For SrPbF4 (R-3m), the band gap depends on biaxial strain in the (0001) plane. The aim is a value of 4.665 eV, within 0.008 eV. The calculations are done with PBE in GPAW 26.7.0. The settings at which a calculation may be performed are restricted to -2, -1, 0, +1 and +2 %.

The search begins at 0 %. There the value is 4.583 eV.
The value is too low. With one run, the direction is open. A second run at -2 % yields 4.498 eV.
The last two runs give a straight line. That line hits the target at roughly +1.9 %. So the next run is at +2 %. It yields 4.659 eV.
The target is 4.665 eV, and this is within the tolerance. We stop here.

The table below lists every run. The runs appear in the order in which they were made.

```
strain (%)	band gap (eV)
0	4.583
-2	4.498
2	4.659
```